Among 14 crystals that contain sulfur, one with a density of 3.737 g/cm³, within 0.090 g/cm³, is sought. The density is calculated for one candidate after another with MACE-MPA-0 in MACE. Each candidate is listed below with its mean atomic mass, known in advance.

| candidate | structure | mean atomic mass (u) |
|---|---|---|
| Cu3SbS4 | I-42m | 55 |
| Al4Cd2S7O | R3m | 41 |
| Zr2HfTiS8 | P-4m2 | 55 |
| Ba2TiMoS6 | P-3m1 | 61 |
| La2TiCuS6 | Fm-3m | 58 |
| Ba2Hf2S3O3 | Fmmm | 78 |
| ScTiSO6 | P312 | 25 |
| BaPdS3 | P6_3/mmc | 68 |
| AgSbSO | P3m1 | 69 |
| ZnSO4 | Pnma | 27 |
| LiHS | Pmc2_1 | 13 |
| CrMoC2S2 | P2/m | 39 |
| ZnCd5S6 | R3 | 68 |
| CaFeSO | Cmcm | 36 |

Among crystals that contain sulfur, a higher density is mostly seen where the mean atomic mass is higher, according to earlier results. This guides the selection. For Ba2Hf2S3O3, taken first, the density is found to be 6.507 g/cm³. The result exceeds the target, and a candidate with a lower mean atomic mass is therefore chosen, namely ZnSO4 (27 u). It yields 3.686 g/cm³. With this result, the search is concluded. This crystal meets the target.